Searching crystals that contain nitrogen for a target effective electron mass

Which of these 13 crystals that contain nitrogen has an effective electron mass of 0.29 mₑ, within 0.03 mₑ? I calculate the effective electron mass one candidate at a time, with r2SCAN in the unnamed plane-wave code. From previous calculations, the candidates have the following band gaps:

| candidate | structure | band gap (eV) |
|---|---|---|
| YSc3InN5 | Imm2 | 0.98 |
| ScAlN2 | Pna2_1 | 3.42 |
| TiCdN2 | P3m1 | 0.98 |
| ScGa5N6 | R3 | 2.64 |
| Sc2AlInN4 | R-3m | 1.79 |
| Mg2ZnC3N6 | C2/m | 3.45 |
| Y4InN5 | R-3m | 1.11 |
| Y2InN3 | P-3m1 | 1.70 |
| YSc7In4N12 | I4mm | 0.77 |
| Hf2SN2 | P6_3/mmc | 1.21 |
| YAl4N5 | C2/m | 2.29 |
| Y7ScIn4N12 | I4/mmm | 0.52 |
| Ca3Mg3N4 | P2/m | 0.76 |

Among crystals that contain nitrogen, a larger band gap has mostly gone with a larger effective electron mass in earlier results. This guides my choice.

I start with Mg2ZnC3N6. Its effective electron mass comes out at 0.95 mₑ.

Too high. Moving to a smaller band gap, the next choice is Hf2SN2 (1.21 eV), which yields 0.44 mₑ.

Linear estimate: the target lies near a band gap of 0.55 eV. The closest remaining candidate is Y7ScIn4N12 (0.52 eV), which gives 0.12 mₑ.

Below target. The next choice is Y4InN5, with a larger band gap of 1.11 eV, giving 0.35 mₑ.

That is above the target. Next is YSc3InN5, with a smaller band gap of 0.98 eV. Result: 0.34 mₑ.

The result is above the target, so the next pick has a smaller band gap. That is YSc7In4N12, with 0.77 eV, and it gives 0.30 mₑ.

So this is the one, and I stop here.